# Tuning the volume per atom of Sc2AlGaO6 (Cm) by strain along [100] under uniaxial stress

The question addressed is which strain along [100] under uniaxial stress brings the volume per atom of Sc2AlGaO6 (Cm) to 10.513 Å³, within 0.007 Å³. Answers are obtained from PBEsol calculations carried out in VASP. Within this study, a crystal can be evaluated at -1.5, -1, -0.5 and 0 % only.

A first calculation is made at 0 % and returns 10.561 Å³.

So far the value is too high. It is known that stretching a crystal usually gives it more volume. The search therefore moves to -1 %, and the result is 10.492 Å³.

The last two results, joined by a straight line, point to about -0.70 %. Calculation at the nearest available setting, -0.5 %, returns 10.527 Å³.

Although 10.513 Å³ lies between the results for -1 % and -0.5 %, which are adjacent among the available settings, neither result falls within the tolerance. Of the two, -0.5 % comes closest, with 10.527 Å³. Interpolating linearly gives an estimate of about -0.70 %.